Tuning the biaxial strain in the (010) plane to reach a chosen Fermi velocity for SiGeP2 (Cm)

The exercise asked at which biaxial strain in the (010) plane the Fermi velocity of SiGeP2 (Cm) reached 12.59 ×10⁵ m/s, within 0.10 ×10⁵ m/s. Calculations with WC in SIESTA 5.4.2 were used to answer it. We took the crystal structures as previously relaxed with PBEsol. Runs could be carried out only at 0, +1.5, +3 and +4.5 %, so the search was restricted to these settings.

Starting at 0 %, we found 13.11 ×10⁵ m/s. With the first run at the end of the available range and its result too high, every remaining candidate lay on one side. We took +3 % next and obtained 12.41 ×10⁵ m/s. Since the results at 0 % and +3 % bracketed the target, we tried +1.5 %, which lies between them, and obtained 12.90 ×10⁵ m/s. We found that the target of 12.59 ×10⁵ m/s fell between the results for +1.5 % and +3 %, which were adjacent settings. Neither was within the tolerance. The best available setting was therefore +3 %, with 12.41 ×10⁵ m/s, and a straight line between the two results suggested about +2.4 %.